The target is an effective electron mass of 1.171 mₑ, within 0.050 mₑ. There are 13 crystals of 5 elements to choose from. Each is calculated in turn with PBE in VASP 6.6.1. The table below shows the band gap for each candidate. The values come from earlier calculations.

| candidate | structure | band gap (eV) |
|---|---|---|
| KNaTaAsO6 | F-43m | 1.980 |
| RbHf2AlS4O2 | Cmmm | 0.583 |
| Y2Sc3AlIn2N8 | Pmm2 | 0.917 |
| BaTeCNCl | P2_1/m | 2.676 |
| Na3LiNb2Sb2O12 | R3 | 2.475 |
| CaNbCrPbO6 | F-43m | 0.685 |
| CsRbHgPdI6 | P4/nmm | 0.966 |
| LiTaNbAgO6 | C2 | 2.372 |
| BaCSNCl | P2_1/m | 4.141 |
| SrNbCrPbO6 | F-43m | 0.766 |
| MgCdWMoO8 | P2 | 2.606 |
| MgSc4ZnN4F4 | F-43m | 1.849 |
| Co2PbAs2H2O10 | C2/m | 0.381 |

For crystals of 5 elements, earlier results link the band gap and the effective electron mass. A larger band gap mostly means a larger effective electron mass. The choice of candidates follows this rule.

We start with BaTeCNCl, which gives 1.643 mₑ. Too high. A crystal with a smaller band gap is next. MgSc4ZnN4F4 has 1.849 eV and gives 0.398 mₑ. A straight line through the last two results puts the target at a band gap of about 2.362 eV. Of the candidates left, LiTaNbAgO6 comes nearest, with 2.372 eV. It gives 1.201 mₑ. This is the crystal we were looking for. No more candidates are needed.